Among 10 crystals that contain molybdenum, a crystal is sought whose Young's modulus lies within 10 GPa of 149 GPa. The Young's modulus is obtained candidate by candidate from MACE-MPA-0 calculations in MACE 0.3.16. Earlier calculations provide the volume per atom for every candidate, as set out in the following table.

```
candidate  structure  volume per atom (Å³)
Ti2Mo2CN3       P3m1                10.066
Ni4WMo3        P-6m2                13.338
MoC          WC type                10.280
ZrMoSiN          R3m                14.350
HfMo2SiC2       P3m1                12.878
Ti2MoN3         Immm                 9.692
WMoB2         I4_1md                10.474
V3CrMoN5        P3m1                 8.918
WMoN2           P3m1                11.842
Ga2Fe3Mo3       R-3m                13.570
```

Among crystals that contain molybdenum, earlier results indicate that a larger volume per atom mostly goes with a lower Young's modulus. The selection of candidates is guided accordingly.

The first candidate is Ti2Mo2CN3, whose Young's modulus comes out as 340 GPa. Because the result is too high, a candidate with a larger volume per atom followed, namely HfMo2SiC2 with 12.878 Å³. The calculated value is 220 GPa. As the value is too high, the search moved to a larger volume per atom, taking Ga2Fe3Mo3 (13.570 Å³). The outcome was 145 GPa. This crystal is therefore the one sought, and the search is concluded after three runs.